The task is to find the biaxial strain in the (001) plane that gives Sr2TiRuO6 (P4/mmm) a mean nearest-neighbour distance of 2.109 Å. The result may differ from the target by 0.001 Å. Each run uses SevenNet-0 in SevenNet. Calculations are available only at -2.25, -1.5, -0.75 and 0 %.

The first run is at 0 %. It gives 2.124 Å.

At this point the value is too high. The relevant fact is that stretching a crystal usually moves its atoms apart. This points to −1.5 % as the next setting. The run gives 2.109 Å. This is within the tolerance of the target. The search stops here.